**Target band gap for Cd4TeSe3 (P3m1): search over strain along [0001] under uniaxial stress**

This search targets a band gap of 1.065 eV, within 0.010 eV, for Cd4TeSe3 (P3m1), varying the strain along [0001] under uniaxial stress. All runs use HSE06 in VASP 6.6.1. The geometries used here had been relaxed with r2SCAN. Calculations are available only at the following settings: -3, -1.5, 0, +1.5 and +3 %.

The first run, at 0 %, gives 0.966 eV. This is below the target, and a single run does not show which way to go, so a second run is made at -1.5 %. It gives 1.040 eV. Moving further in the same direction, the next run at -3 % gives 1.104 eV, since the last step was not sufficient. Neither -3 % nor -1.5 % gives a result within the tolerance of the target value, although the target of 1.065 eV lies between their results and no setting lies between them. The best available result is 1.040 eV, at -1.5 %. By linear interpolation, the target would be reached near -2.1 %.